The study searches 12 crystals of three elements for one with a mean nearest-neighbour distance of 2.5997 Å, within 0.0400 Å. We compute the mean nearest-neighbour distance for one candidate after another, using PBE in CP2K 2026.2. Each candidate comes with a known mean atomic mass, listed below.

| candidate | mean atomic mass (u) |
|---|---|
| Mn3Pt2W3 (P-6m2) | 138.31 |
| SnSiO4 (P6_3mc) | 35.13 |
| Si2Ge3Pb5 (Cm) | 131.01 |
| AlInO3 (R-3c) | 37.96 |
| YRh2Si2 (I4/mmm) | 70.18 |
| Si4Ge3Sn (P3m1) | 56.12 |
| ZnPb3Se4 (R-3m) | 125.36 |
| ZrHfSi2 (P2_1/m) | 81.47 |
| Zn2In2O5 (P6_3/mmc) | 48.93 |
| ZrZn2Al (P4/mmm) | 62.24 |
| LaAl4Co (Pmma) | 50.96 |
| Al4GeO8 (C2/m) | 23.73 |

The search draws on earlier results for crystals of three elements, in which the mean nearest-neighbour distance is mostly larger where the mean atomic mass is higher.

The search starts with ZnPb3Se4 and yields 2.9781 Å. Too high. The next candidate, ZrHfSi2, has a lower mean atomic mass (81.47 u) and yields 2.6014 Å. This crystal is the one the search looks for, so it ends here.